# Setting the band gap of MgHgTe2 (I-42d) by variation of thickness of a film with (110) faces

The aim was to find the thickness of a film with (110) faces at which the band gap of MgHgTe2 (I-42d) reached 1.486 eV, within 0.010 eV. This was determined by calculations with N12 in VASP. No settings other than 6.8, 9.1, 11.4 and 13.7 Å could be used for the runs.

At 13.7 Å, the initial calculation yielded 1.288 eV. Because the opening run sat at an extreme of the range and its result fell short of the target, the search continued from the one side left open. Setting 11.4 Å was tried next and yielded 1.370 eV. Continuing in the same direction, the next calculation was carried out at 9.1 Å and gave 1.489 eV. This met the target of 1.486 eV within the tolerance, and no further runs were made.